Thickness of a film with (110) faces as a means of setting the minimum direct gap of InN (zinc blende)

At which thickness of a film with (110) faces does the minimum direct gap of InN (zinc blende) come to 0.67 eV, to within 0.03 eV? Calculations with PBE in ABINIT 10.8.3 are used to answer this. Calculations are available only at the following settings: 3.6, 5.4, 7.1 and 8.9 Å.

The first run, at 3.6 Å, gives 1.18 eV.

At the extreme setting used first, the value was too high. This leaves only the settings on one side to be tried. The run at 7.1 Å gives 0.66 eV.

This is close enough to the target of 0.67 eV to satisfy the tolerance. The search therefore ends, having required two runs.